# Crystals of space group P3m1: selection by minimum direct gap

The 10 crystals of space group P3m1 considered here are calculated one at a time with MS-B86bl in VASP 6.6.1, until one gives a minimum direct gap of 0.4 eV within 0.1 eV. For all candidates the mean atomic mass is available in advance:

```
candidate  mean atomic mass (u)
MgZn2O3                    33.8
MgCd2O3                    49.5
SiSn                       73.4
SiC                        20.0
Al6SbP5                    36.5
ZnHgSeS                    94.3
Al2InP3                    43.6
SiGe                       50.4
Al2GaP3                    36.1
Al2BP3                     26.3
```

Among crystals of space group P3m1, a higher mean atomic mass has mostly gone with a smaller minimum direct gap in earlier results, and the choice is guided by this.

Starting with SiGe, one obtains 1.1 eV.

The result exceeds the target. The next candidate is therefore SiSn, whose mean atomic mass is higher at 73.4 u, and it yields 0.6 eV.

With the result above the target, ZnHgSeS follows, having a mean atomic mass of 94.3 u, which is higher. Its result is 0.4 eV.

The result falls within the tolerance of the target, so this is the crystal being sought.